Target: maximum zone-centre phonon frequency without LO shift equal to 181 cm⁻¹ within 20 cm⁻¹, among 13 crystals of space group P4/mmm that contain ruthenium. Method MACE-MPA-0, code MACE 0.3.16, one candidate per run. Known mean nearest-neighbour distances from earlier calculations, per candidate:

```
candidate,mean nearest-neighbour distance (Å)
Ti2RuMo,2.696
ZnNiRu2,2.607
Sr3Ti2RuO9,2.130
ZrRuPb2O6,2.187
Sr2TaRuO6,2.137
NiRu,2.601
Cr6IrRuN2,2.047
Ca2TaRuO6,2.106
Ba2TaRuO6,2.178
ZrRu2PbO6,2.110
KLaRu2O6,2.141
Fe2NiRu,2.499
CoRuSn4,2.693
```

The choice is guided by earlier results for crystals of space group P4/mmm that contain ruthenium, where a larger mean nearest-neighbour distance mostly came with a lower maximum zone-centre phonon frequency without LO shift.

The calculated maximum zone-centre phonon frequency without LO shift of Sr2TaRuO6, the first candidate, is 657 cm⁻¹. Too high, so next a crystal with a larger mean nearest-neighbour distance: ZnNiRu2 (2.607 Å), which gives 207 cm⁻¹. Above target, so the next candidate has a larger mean nearest-neighbour distance: CoRuSn4 at 2.693 Å. It gives 169 cm⁻¹. This crystal meets the target within the tolerance. Total: three runs.